### Finding the strain along [001] under uniaxial stress that gives BaSrTi2O6 (P4/mmm) a chosen mean nearest-neighbour distance

For BaSrTi2O6 (P4/mmm), we look for the strain along [001] under uniaxial stress at which the mean nearest-neighbour distance equals 2.155 Å within 0.001 Å. Each run uses PET-OMat-S in UPET 0.3.1. We can run the calculation only at -1.5, -0.75, 0, +0.75 and +1.5 %.

At 0 %, the starting point, the calculation yields 2.146 Å. The value so far is too low. Since stretching a crystal usually moves its atoms apart, the next run moves to +1.5 %, which gives 2.155 Å. With this value inside the tolerance, the search stops. It takes two runs in all.